The task is to find the biaxial strain in the (001) plane at which CrFeNi2 (Pmmm) has an in-plane stress of −5.0 GPa, within 0.5 GPa, using MEAM calculations in LAMMPS 22 Jul 2025. Here the choice is restricted: a run can be set up at -1.6, -0.8, +0.8 and +1.6 %, but nowhere else.

A first calculation is made at +0.8 %. It returns 2.3 GPa.

The result so far is too high, and physics points the way: more stretching needs more tensile stress. Moving accordingly to −1.6 % gives −4.7 GPa. With that, the target of −5.0 GPa is met within the tolerance after two runs.